Matching a wanted maximum gap near the Fermi level across aluminium-doped crystals

The task is to find, among 10 aluminium-doped crystals, a crystal whose maximum gap near the Fermi level is 1.4 eV within 0.1 eV. Each candidate is calculated in turn with PBE+D3(BJ), using VASP. Before the search, the distance to the site's neighbours of each candidate is known from previous calculations, as listed below.

```
candidate    crystal structure                                                              defect  mean distance to neighbours (Å)
Sn2SeS3                     Cm                                          Al-doped, cell of 24 atoms                            2.470
Sn3Se2S4                 P-3m1                                          Al-doped, cell of 36 atoms                            2.479
MoSeS                    P-6m2                                          Al-doped, cell of 24 atoms                            2.417
CdCl2                     R-3m                                          Al-doped, cell of 36 atoms                            2.357
SiSe2                     Ibam                                          Al-doped, cell of 36 atoms                            2.399
CdHgBr4                  P-4m2   Al-doped, +2% biaxial strain in the (001) plane, cell of 24 atoms                            2.353
PtSnS4                    P2/m                                          Al-doped, cell of 24 atoms                            2.426
MoSe2                 P6_3/mmc  Al-doped, +3% biaxial strain in the (0001) plane, cell of 24 atoms                            2.552
GaIn3Te2Se2               P3m1                                          Al-doped, cell of 32 atoms                            2.529
ZrSn2Se5S                 P3m1                                          Al-doped, cell of 36 atoms                            2.591
```

For aluminium-doped crystals, earlier results link distance to the site's neighbours and maximum gap near the Fermi level: where the distance to the site's neighbours is larger, the maximum gap near the Fermi level is mostly smaller. This trend guides the choice.

We start with Al-doped MoSeS and obtain 0.6 eV. The value falls short of the target. A crystal with a smaller distance to the site's neighbours is next, Al-doped CdHgBr4 with 2.353 Å, and it gives 1.4 eV. That meets the tolerance. The search ends here after two runs.